**Ta3N5 (Imm2): reaching a target mean nearest-neighbour distance by varying the biaxial strain in the (001) plane**

At which biaxial strain in the (001) plane does the mean nearest-neighbour distance of Ta3N5 (Imm2) reach 2.0155 Å, within 0.0010 Å? We answer this with calculations using LDA in VASP. The runs are limited to -3, -1.5, 0, +1.5 and +3 %.

At −3 %, the first run gives 1.9915 Å. The last result was too low. The next step follows from the fact that stretching a crystal usually moves its atoms apart. We therefore try −1.5 %. The run gives 2.0000 Å. The last two runs give a linear estimate of about +1.2 %. The nearest available setting is +1.5 %. There we get 2.0150 Å. The tolerance is met. The search took three runs in total.